To find which of 8 crystals that contain germanium reaches a density of 5.93 g/cm³ (within 0.07 g/cm³), candidates were run one by one with LDA in VASP 6.6.1.

The mean atomic mass of every candidate is already known and is listed below.

| candidate | mean atomic mass (u) |
|---|---|
| In3Ge (Fm-3m) | 104.3 |
| GePb2C (P3m1) | 124.8 |
| GeC (wurtzite) | 42.3 |
| Ge2SnAs (Pmm2) | 84.7 |
| ZrTiSiGe (Pm) | 60.0 |
| ZrSiGe2 (Amm2) | 66.1 |
| Zn2SiGeN4 (Pc) | 35.9 |
| LuScTiGeO6 (R3) | 43.6 |

Earlier results for crystals that contain germanium show that those with a higher mean atomic mass mostly have a higher density. This guides the choice of candidates.

The first candidate is Zn2SiGeN4, and its density comes out as 5.66 g/cm³. That is too low, so a crystal with a higher mean atomic mass is next: LuScTiGeO6, with a mean atomic mass of 43.6 u. It gives 6.10 g/cm³. Linear estimate from the last two results: a mean atomic mass of about 40.6 u. The closest candidate left is GeC, at 42.3 u, which yields 5.91 g/cm³. Since this crystal fits, the search stops after three runs.